At what share of S replaced by Te does Zn4Be2Se3S3 (Cm) reach a transverse speed of sound of 2.376 km/s, to within 0.020 km/s? To find out, we run PET-OMat-S calculations in UPET 0.3.1 at several settings. Calculations are possible at 0, 33.3, 66.7 and 100 %, and at no other settings.

Our first setting is 0 %, which gives 2.881 km/s.

With the first run at the end of the range already too high, every remaining candidate lies on one side. The workflow picks 33.3 % and obtains 2.640 km/s.

The last two results, joined by a straight line, point to about 70 %. Running at the nearest available setting, 66.7 %, gives 2.425 km/s.

The direction is right and the step was too short. Going on to 100 %, we get 2.374 km/s.

The result falls within the tolerance, which completes the search.

For exactly 2.376 km/s, interpolation between the runs gives a setting of roughly 98.7 %.